Target for this search: an effective electron mass of 0.36 mₑ, within 0.01 mₑ, among 13 crystals that contain yttrium. Candidates are calculated in turn with PBEsol in Quantum ESPRESSO. As input, the calculations used structures previously relaxed with PBE. Each candidate's minimum direct gap, taken from earlier calculations, appears in the following table.

```
candidate  structure  minimum direct gap (eV)
YGaN2          P-4m2                      1.6
YTl2AuCl6      Fm-3m                      2.5
YCuO2       P6_3/mmc                      2.6
YGa2N3          P3m1                      1.3
YScGaN3         P3m1                      1.8
YGaN2           R-3m                      1.6
YGaBN3          P3m1                      1.3
YSc3InN5         R3m                      1.3
Y2ZrO5          Cmcm                      4.4
YScO3       P6_3/mmc                      3.3
Y2Si2O7         C2/m                      4.7
YSc2InN4      I4/mmm                      0.7
Y2InN3         P-3m1                      1.9
```

The choice of candidates draws on earlier results for crystals that contain yttrium, in which those with a larger minimum direct gap mostly show a larger effective electron mass.

The first candidate is Y2ZrO5, with an effective electron mass of 0.53 mₑ.

Since the result is too high, YScO3 is chosen next for its smaller minimum direct gap of 3.3 eV, and it gives 0.51 mₑ.

Too high. Next is Y2InN3, whose minimum direct gap of 1.9 eV is smaller, with a result of 0.42 mₑ.

Since the result is above the target, YGa2N3 is chosen next for its smaller minimum direct gap of 1.3 eV. Its result is 0.15 mₑ.

From the last two results, a straight line points to a minimum direct gap of about 1.8 eV. Closest to that is YScGaN3, with 1.8 eV, which gives 0.36 mₑ.

That matches 0.36 mₑ closely enough, so the search stops after five runs.